I searched 10 crystals of space group C2 for a band gap of 1.9 eV, with a tolerance of 0.2 eV, calculating one candidate at a time with PBE0@PBE in GPAW 26.7.0. Before these calculations, the geometries had already been relaxed with PBE. I started from the mean atomic mass, which is known for all candidates:

| candidate | mean atomic mass (u) |
|---|---|
| Ge2SnO6 | 40.00 |
| Si2CO6 | 18.24 |
| SiGeSn2O8 | 38.84 |
| Al2Ga4As3P2N | 52.80 |
| Al6Sb2AsP3 | 47.77 |
| Ca2WMoO8 | 40.66 |
| Si2SnO6 | 30.10 |
| Pb6Te3Se2S | 151.33 |
| Zr3SiGe2N8 | 39.93 |
| SnSiO4 | 35.13 |

Earlier results for crystals of space group C2 suggest that the band gap is mostly smaller when the mean atomic mass is higher. That guided my choice.

First I calculated Si2SnO6 and got 5.8 eV. Since the value is too high, the next choice is Al2Ga4As3P2N, whose mean atomic mass is higher at 52.80 u. The result is 1.8 eV. This is the one, and the search ends here.